**Films that contain strontium: search by minimum direct gap**

Among 16 films that contain strontium, one with a minimum direct gap of 2.094 eV (tolerance 0.200 eV) is wanted. Candidates are calculated singly with r2SCAN in the unnamed code. Known values of mean nearest-neighbour distance from earlier calculations are collected here for all candidates.

```
candidate         crystal structure                    film  mean nearest-neighbour distance (Å)
SrN6(010)                      Fddd                   5.7 Å                                1.373
SrS3(010)                      Aea2                  16.1 Å                                2.307
SrW2O6(010)                    C2/m                  13.2 Å                                1.933
Sr2TaGaO6(100)                 I4/m                   5.5 Å                                1.984
SrSnS3(010)                    Pnma                   5.8 Å                                2.530
Ba2SrS3(010)                   Immm                   9.3 Å                                3.080
SrGeF6(110)                   Fm-3m                   8.9 Å                                1.868
BaSrZn2S2O2(010)               Amm2                   3.9 Å                                2.126
BaSrO2(11-20)                  R-3m                   3.8 Å                                2.336
BaSr2PbO4(11-20)                  –  8 Å, Pb at the surface                                2.309
SrTa2O6(11-20)                P-31m                   5.3 Å                                1.942
Sr2NF(001)                    Fd-3m                   7.9 Å                                2.547
SrO2(100)                      Cmcm                  12.9 Å                                1.822
SrZrO2(11-20)                   R3m                   5.4 Å                                2.075
Sr2Ca2Bi2O(100)                Imm2                   9.6 Å                                2.718
SrZnO2(010)                    Pnma                   8.3 Å                                2.024
```

Previous results for films that contain strontium show mean nearest-neighbour distance and minimum direct gap moving in opposite directions in most cases, with a larger mean nearest-neighbour distance usually paired with a smaller minimum direct gap. This guides the selection.

First, BaSrZn2S2O2(010) is calculated, giving a minimum direct gap of 3.115 eV. That is too high, so a crystal with a larger mean nearest-neighbour distance comes next: BaSrO2(11-20), with a mean nearest-neighbour distance of 2.336 Å. It gives 2.338 eV. The result is above the target. We move to a larger mean nearest-neighbour distance and try SrSnS3(010) (2.530 Å), which gives 2.039 eV. This crystal meets the target of 2.094 eV within tolerance, so the search stops.